Finding the share of Ta replaced by Nb that gives TaCr2 (P6_3/mmc) the lattice parameter a we want

We run MACE with MACE-MPA-0 on TaCr2 (P6_3/mmc) and change the share of Ta replaced by Nb until the lattice parameter a lands on 4.9388 Å, within 0.0004 Å. The runs are limited to 0, 25, 50, 75 and 100 %, and nothing in between.

At 50 %, our first calculation gives 4.9380 Å. That lands below the target. To see which way to go, we run a second time at 75 % and get 4.9389 Å. That is within the tolerance, so we stop here after two runs.